### Finding the biaxial strain in the (10-10) plane at which SiO2 (P6_222) reaches a chosen mean nearest-neighbour distance

Using VASP with PBE+D3(BJ), several runs were made to find the biaxial strain in the (10-10) plane at which SiO2 (P6_222) has a mean nearest-neighbour distance of 1.623 Å, allowing a difference of 0.001 Å. It should be kept in mind that runs are possible only at -0.75, 0, +0.75 and +1.5 %.

A first run is made at 0 %, and it gives 1.618 Å.

The current result is too low. From physics it is known that stretching a crystal usually moves its atoms apart. Following this, the next run used +1.5 % and gave 1.623 Å.

With this value inside the tolerance, the search is finished.